Finding the strain along [110] under uniaxial stress that gives MgCd4Te3Se2 (I-4m2) a desired transverse strain

This section seeks the strain along [110] under uniaxial stress at which MgCd4Te3Se2 (I-4m2) attains a transverse strain of -0.62 %, to within 0.06 %, using PBEsol as implemented in VASP 6.6.1. Calculations are available only at -1.5, -0.75, +0.75 and +1.5 %, so the answer can be given only in terms of these settings.

The search begins at -1.5 %, where the calculation yields 0.64 %. The value obtained so far is too high, and since a crystal that is stretched in one direction usually shrinks across it, the next run was placed at -0.75 %, which gave 0.32 %. The last two runs, joined by a straight line, suggest that the target lies at about +1.45 %. The next run therefore uses +1.5 %, the nearest setting available, and gives -0.63 %. Since this agrees with the target of -0.62 % within the tolerance, no further runs are needed.